### Crystals of four elements: finding a match for a target mean nearest-neighbour distance

Goal: find, among 14 crystals of four elements, a crystal with a mean nearest-neighbour distance of 2.1323 Å, within 0.0300 Å. We run LDA in SIESTA 5.4.2 on one candidate at a time.

The table below gives the mean atomic mass for all candidates, known in advance.

```
candidate            mean atomic mass (u)
In4GeSb2Te (I-42m)                    113
Sr2ZrNbO6 (P4/mmm)                     46
Ba2ZrSnO6 (P4/mmm)                     58
InCuSnO4 (Imma)                        52
Hf2Ti2MoN5 (R3m)                       62
Ca2Zr2Te3Se3 (Amm2)                    88
BaTi2PbO6 (P4/mmm)                     54
Mg2ZnTeSe2 (Immm)                      67
ZrTiTe2Se2 (P2/m)                      92
HfTiMo2N2 (Pm)                         74
SiSnPbC (P3m1)                         92
NaBiPI (R3m)                           97
NbW3Se5S3 (Pm)                         95
TaWSeS3 (P3m1)                         90
```

Earlier results for crystals of four elements show that those with a higher mean atomic mass mostly have a larger mean nearest-neighbour distance. We can use that to guide the choice.

We begin with ZrTiTe2Se2 and get a mean nearest-neighbour distance of 2.6507 Å. Since the result is above the target, we pick InCuSnO4 with its lower mean atomic mass of 52 u. That gives 2.0633 Å. A straight line through the last two results puts the target at a mean atomic mass of about 57 u. The closest remaining candidate is Ba2ZrSnO6, at 58 u, and it gives 2.2278 Å. Fitting a straight line through the last two results, we'd want a mean atomic mass of roughly 55 u. BaTi2PbO6 comes closest among the rest at 54 u. It gives 2.1131 Å. This one meets the target of 2.1323 Å within the tolerance, which makes it the crystal we were after.